### A survey of point defects in crystals that contain lead for a target defect formation energy

The question is which of 12 point defects in crystals that contain lead has a defect formation energy of 3.9 eV, to within 0.2 eV. The defect formation energy is calculated for one candidate at a time with CP2K at the PBE level.

Earlier calculations give the outward shift of the neighbours of each candidate, as listed in the table below.

| candidate | crystal structure | defect | mean outward shift of neighbours (Å) |
|---|---|---|---|
| WMoPb2O8 | I-4 | Pb vacancy (site 2 of 2), cell of 23 atoms | 0.249 |
| YPbPSe | P4/mmm | P-on-Se antisite, cell of 32 atoms | −0.108 |
| CrPb2O5 | C2/m | Pb vacancy (3-fold site), cell of 31 atoms | 0.449 |
| Pb4TeSe3 | R-3m | Se-on-Te antisite, cell of 32 atoms | −0.090 |
| Ti2SnPb3O9 | Pm | Pb vacancy (site 3 of 3), cell of 29 atoms | 0.219 |
| PbTe | rock salt | Pb-on-Te antisite, cell of 32 atoms | 0.016 |
| PbS | rock salt | S vacancy, cell of 31 atoms | −0.055 |
| SiGe2Pb | P3m1 | Si vacancy, cell of 35 atoms | −0.369 |
| ZrTiPb2O6 | Pmm2 | O vacancy (next to 2 Ti), cell of 29 atoms | 0.223 |
| Li4PbSe2I2 | P4/mmm | Pb-on-I antisite (4-fold site), cell of 36 atoms | −0.090 |
| Pb2SeS | P4/nmm | Pb-on-Se antisite, cell of 32 atoms | 0.063 |
| Si3Pb2C5 | C2 | C vacancy (site 3 of 3), cell of 29 atoms | 0.167 |

In earlier results for point defects in crystals that contain lead, the outward shifts of the neighbours and defect formation energies have mostly risen together, a larger outward shift of the neighbours usually meaning a higher defect formation energy. The selection follows this pattern. Starting with the S vacancy in PbS, one obtains a defect formation energy of 2.1 eV. The next candidate, the C vacancy in Si3Pb2C5, has a larger outward shift of the neighbours, namely 0.167 Å, since the last result was too low. Its value is 1.1 eV. The result for the C vacancy in Si3Pb2C5 has moved away from the target, contrary to the rule of thumb, so the outward shift of the neighbours is evidently not all that matters. The search continues nonetheless. To raise the result, a candidate with a larger outward shift of the neighbours is needed, and the Pb vacancy in CrPb2O5 (0.449 Å) is calculated next, giving 4.0 eV. This is the crystal that was sought, and the search ends after three runs.